## Selecting from crystals of three elements by formation energy

The question is which of 11 crystals of three elements reaches a formation energy of −0.444 eV/atom, with a tolerance of 0.100 eV/atom. Candidates are calculated individually with SevenNet-0 in SevenNet 0.13.0.

Known values of mean atomic mass for all candidates are listed here.

```
candidate  structure  mean atomic mass (u)
Ca2NCl         P-3m1                  32.4
KSmO2       P6_3/mmc                  55.4
Ta3NbSe10       Pmm2                 101.8
NbW2Mo          P2/m                 139.1
CdSnO3           R3c                  55.8
NbIr6Mo        P-6m2                 167.8
LaLuO3          P3m1                  72.4
Zr2HfO6         Immm                  50.8
GaCuO2          R-3m                  41.3
HoPtBi      P4_2/mmc                 189.7
ScPO4       I4_1/amd                  23.3
```

Among crystals of three elements, a higher mean atomic mass has mostly gone with a higher formation energy in earlier results. The choice of candidates follows this trend.

1. For the first candidate, KSmO2, the formation energy comes out as −2.475 eV/atom.
2. The result is too low, so the next candidate has a higher mean atomic mass: NbW2Mo, at 139.1 u. It gives −0.157 eV/atom.
3. To bring the value down, Ta3NbSe10 is calculated next, with a lower mean atomic mass of 101.8 u. It yields −0.449 eV/atom.

The result matches the target of −0.444 eV/atom within the tolerance, so this crystal is the one sought.